A screen of crystals with the zinc-blende structure by band gap

Which of 15 crystals with the zinc-blende structure has a band gap of 1.64 eV, within 0.10 eV? The band gap is calculated for one candidate at a time. The calculations use PBE+SOC in Elk. The geometries were not relaxed in this step. They had been relaxed with PBE before. The table below shows the known mean atomic mass of each candidate.

```
candidate	mean atomic mass (u)
SnC	65.36
MgTe	75.95
GaSb	95.74
TiGe	60.25
SiGe	50.36
GePb	139.91
TaGe	126.79
BP	20.89
NbC	52.46
GaN	41.87
MgSe	51.64
AlP	28.98
WC	97.93
MgO	20.15
MgS	28.18
```

Earlier results for crystals with the zinc-blende structure show a trend. Those with a higher mean atomic mass mostly have a smaller band gap. This guides the choice.

1. The search begins with TiGe. The band gap is 0.20 eV.
2. Too low. The next candidate needs a lower mean atomic mass. That is MgO, at 20.15 u. Its result is 3.46 eV.
3. Draw a straight line through the last two results. It reaches the target near a mean atomic mass of 42.54 u. The closest remaining candidate is GaN, with 41.87 u. Its result is 1.55 eV.

That is close enough to 1.64 eV. So this crystal is the answer. It took three runs.